### Searching crystals that contain gallium for a target minimum optical phonon frequency

Which of 15 crystals that contain gallium has a minimum optical phonon frequency of 272 cm⁻¹, to within 6 cm⁻¹? We calculate the minimum optical phonon frequency one candidate at a time with PBEsol in Quantum ESPRESSO 7.5.

The mean atomic mass is already known for every candidate and is listed below.

```
candidate  structure  mean atomic mass (u)
AlGaSbAs         R3m                  73.3
Ga6Sb5P         Pmm2                  88.2
GaBSb2         P-4m2                  81.0
AlGaB2N4       P-42m                  21.8
Al2GaN3        I-4m2                  27.6
GaBAsP           R3m                  46.6
Al2GaInN4       P2/m                  36.8
YGa             Cmcm                  79.3
TiGa2Ag       P4/mmm                  73.8
GaInAsP        P-4m2                  72.6
AlGaS3           R32                  38.6
GaP             R-3m                  50.3
Li5GaTeN2     P4/mmm                  28.9
Ga2SbP         P-4m2                  73.0
SrLiGaP2       I-4m2                  45.2
```

Among crystals that contain gallium, a higher mean atomic mass has in earlier results mostly gone with a lower minimum optical phonon frequency, and we use this to pick the next candidate.

For Ga2SbP, the first candidate, the minimum optical phonon frequency is 67 cm⁻¹. This is too low, so we go to a crystal with a lower mean atomic mass: AlGaB2N4, whose mean atomic mass is 21.8 u. It gives 273 cm⁻¹. So this is the crystal that matches the target of 272 cm⁻¹, and the search ends.